This study searches for the share of Zn replaced by Cd that brings the volume per atom of MgZn2O3 (Cm) to 14.4 Å³, to within 0.2 Å³, using SevenNet-0 calculations in SevenNet 0.13.0. Runs can be performed at 0, 25, 50, 75 and 100 %, and at no settings in between.

We start at 0 %, where the calculation yields 12.3 Å³. The opening run sat at one end of the available settings, and the value it produced was too low. The remaining candidates all lie on one side, so 50 % comes next. Its result is 13.7 Å³. According to a straight line through the previous two runs, the target lies at about 75 %. At 75 %, the setting closest to this, the calculation gives 14.5 Å³. At 75 %, the calculation gives 14.5 Å³, which meets the target of 14.4 Å³. In total, three runs were needed.